For BaZrO3 (cubic perovskite), the biaxial strain in the (110) plane is adjusted until the calculated minimum direct gap lies within 0.020 eV of 4.674 eV. All runs use G0W0@PBE in ABINIT 10.8.3. Crystal structures were relaxed beforehand with PBE. Runs can be performed at 0, +0.8, +1.6 and +2.4 %, and at no other setting.

Starting at +2.4 %, the result is 4.444 eV. With +1.6 %, the next run gives 4.559 eV. This setting was chosen because the first run, made at the outermost available setting, gave a value below the target, which leaves settings on one side only.

A straight line through the two most recent runs puts the target at roughly +0.80 %. The next run uses +0.8 %, the closest possible setting, and yields 4.672 eV. The tolerance is met, and no further runs are needed. The search took three runs.